Question: which of these 9 crystals that contain germanium reaches a minimum direct gap of 0.862 eV, within 0.100 eV? We answer it with HSE06@PBE in GPAW 26.7.0, one candidate per run. We did not relax the structures with the same method. The relaxation was done before, with r2SCAN.

For every candidate, the mean atomic mass is known in advance. Here it is.

```
candidate   structure  mean atomic mass (u)
Si7Ge           I-42m                  33.7
ZnGe2SnO7          C2                  40.1
SiGe7              Cm                  67.1
HfGeO4           Cmmm                  52.5
GeTe         P6_3/mmc                 100.1
SiGeO4         I4_1md                  27.5
Ge7C5              R3                  47.4
MgSiGeSnN4         Cm                  37.5
GeSnO4        P-42_1m                  42.6
```

We use a trend from earlier results. In crystals that contain germanium, a higher mean atomic mass usually comes with a smaller minimum direct gap.

1. For ZnGe2SnO7, the first candidate, the minimum direct gap is 4.196 eV.
2. The result is too high. Next comes a crystal with a higher mean atomic mass. We take GeTe (100.1 u) and get 0.552 eV.
3. Too low. We move to a lower mean atomic mass and choose SiGe7, whose mean atomic mass is 67.1 u. The result is 0.839 eV.

This matches the target of 0.862 eV. The search ends here.